We set out to find which biaxial strain in the (0001) plane gives Si4GeSn3 (P3m1) a density of 4.35 g/cm³, within 0.01 g/cm³, by calculating with r2SCAN+D3(BJ) in VASP 6.6.1. The calculations can only be run at a fixed set of settings, however: -1.6, -0.8, 0, +0.8 and +1.6 %.

At 0 %, the starting point, the result is 4.40 g/cm³.

Because stretching a crystal usually lowers its density, a value that is too high points towards +0.8 %. Running that setting yields 4.34 g/cm³. That lies within the tolerance, and no further runs are needed.